# Screening of point defects in crystals that contain gallium for a chosen value of the substitution energy

This search targets a substitution energy of 1.0 eV (within 0.1 eV) among 10 point defects in crystals that contain gallium. I calculate candidates one by one with PET-OMat-S in UPET. The table gives the change in volume per atom of every candidate, as obtained in earlier calculations.

```
candidate  crystal structure                      defect  change in volume (%)
Ga2InAsP2               P3m1  Ge-doped, cell of 24 atoms                   1.1
InGaZnO4                 R3m  Ir-doped, cell of 28 atoms                   1.8
Ga3In5Ir4              P-43m  Cd-doped, cell of 24 atoms                   1.2
GaCuSe2                I-42d  Be-doped, cell of 40 atoms                  −1.9
Al5GaAs6                P3m1  In-doped, cell of 48 atoms                   0.9
ScGaIn2O6                 R3  Cd-doped, cell of 40 atoms                   2.7
GaAlSb2                P-4m2  Bi-doped, cell of 32 atoms                   0.7
La6GaAs               P4/mmm  Si-doped, cell of 32 atoms                   0.1
Ga2AsP                  P3m1  Se-doped, cell of 36 atoms                   1.2
LuGa5Co               P4/mmm  Sn-doped, cell of 28 atoms                   1.8
```

I guide the selection by a trend seen in earlier results for point defects in crystals that contain gallium: a larger change in volume per atom mostly comes with a higher substitution energy.

Ir-doped InGaZnO4 is calculated first and gives 5.8 eV.

With the result above the target, I move to Be-doped GaCuSe2, whose change in volume per atom of −1.9 % is smaller. The calculation gives −0.2 eV.

Too low. A crystal with a larger change in volume per atom comes next, namely Si-doped La6GaAs at 0.1 %, which gives 1.0 eV.

The value agrees with 1.0 eV within the tolerance, so this crystal is the answer to the search.